Which biaxial strain in the (001) plane gives K2WO4 (C2/m) a minimum direct gap of 7.16 eV, to within 0.01 eV? Runs with PBE0@PBE in GPAW settle the question. The crystal structures were relaxed with PBEsol before these calculations. Only the settings -0.8, 0, +0.8 and +1.6 % are available for runs.

You start at 0 % and obtain 7.20 eV. Too high, and with only one point you cannot tell the direction. The next run, at -0.8 %, gives 7.23 eV. The last two runs, joined by a straight line, suggest about +1.07 %. The closest available choice is +0.8 %, and it yields 7.16 eV. That meets the target within the tolerance. The search ends here, after three runs.

The table below lists every run described above, in the order in which they were made.

| strain (%) | minimum direct gap (eV) |
|---|---|
| 0 | 7.20 |
| -0.8 | 7.23 |
| 0.8 | 7.16 |